**Setting the mean nearest-neighbour distance of CaTe (rock salt) through the biaxial strain in the (111) plane**

To find the biaxial strain in the (111) plane for which the mean nearest-neighbour distance of CaTe (rock salt) is 3.1421 Å (within 0.0020 Å), I ran a series of PBE+rVV10L calculations in VASP. Only -3, -2, -1 and 0 % can be used as settings.

A first run at −2 % results in 3.1533 Å. At this point the result was too high. It is known that stretching a crystal usually moves its atoms apart, so the next run used −3 % and gave 3.1417 Å. The value is within the tolerance, so the search was complete after two runs. An interpolation between the runs places exactly 3.1421 Å at about −2.97 %.